At which biaxial strain in the (001) plane does the mean nearest-neighbour distance of Si11Sn (P-4m2) come to 2.4017 Å, within 0.0020 Å? We answer this with r2SCAN calculations in VASP 6.6.1. Runs are available at 0, +1, +2 and +3 % and at no other setting.

The search begins at 0 %, which gives 2.3811 Å.

The value so far is too low. Since stretching a crystal usually moves its atoms apart, the search moves to +2 %, which gives 2.4020 Å. This is within the tolerance, so the search ends.